The target was a volume per atom of 16.0 Å³ for MgZn4O5 (Imm2), within 0.4 Å³, reached by varying the share of O replaced by S. The calculations used PBEsol in the unnamed plane-wave code. Runs were possible only at 0, 40, 60, 80 and 100 %.

At 40 %, the first run gave 14.5 Å³. One run below the target left the direction open, so the next was made at 80 %. It gave 17.8 Å³. A linear estimate from the last two runs put the target near 58 %. The run at 60 %, the closest setting available, gave 16.1 Å³. This was close enough to 16.0 Å³ to end the search. In total it took three runs.